**Locating the pressure that gives W4Si3Ge5 (Imm2) a chosen density**

This brief seeks the pressure that brings the density of W4Si3Ge5 (Imm2) to 11.325 g/cm³ within 0.040 g/cm³, using r2SCAN in the unnamed code. Runs can be performed only at 0, 5, 10 and 15 GPa.

Starting at 15 GPa gives 12.081 g/cm³. With the result too high and given that pressure raises the density, the search moves to 10 GPa: 11.850 g/cm³. Drawing a straight line through the last two results gives about -1.4 GPa, so the next run is at 0 GPa, the nearest setting. It gives 11.337 g/cm³. The result is close enough to the target, and no further runs are needed.